At what strain along [001] under uniaxial stress does the volume per atom of SrMnSbF (P4/nmm) come to 20.626 Å³, to within 0.020 Å³? I looked for it with PBEsol, run in VASP. The settings available to me are -3, -1.5, 0, +1.5 and +3 %, and nothing in between.

At 0 %, the first result is 20.741 Å³.

The current value is too high. The relevant fact here is that stretching a crystal usually gives it more volume. Following it, the next setting is −1.5 %. That run gives 20.636 Å³.

That is close enough to the target of 20.626 Å³, and I stopped there.